### Zr3Mo3Bi2 (R32): volume per atom against biaxial strain in the (0001) plane

We search for the biaxial strain in the (0001) plane that brings the volume per atom of Zr3Mo3Bi2 (R32) to 19.62 Å³. The tolerance is 0.02 Å³. All runs use PBE in VASP 6.6.1. The settings available for runs are -3, -2, -1 and 0 %, and no others.

We start at -1 %. The result is 19.77 Å³.

The value so far is too high. We know that stretching a crystal usually gives it more volume. This points to -3 % as the next setting. It gives 19.45 Å³.

A straight line through the two latest points suggests -1.9 %. Running at -2 %, as close as the settings allow, gives 19.61 Å³.

This is close enough to the target of 19.62 Å³. The search is complete.

The table below lists all runs in the order they were made.

| strain (%) | volume per atom (Å³) |
|---|---|
| -1 | 19.77 |
| -3 | 19.45 |
| -2 | 19.61 |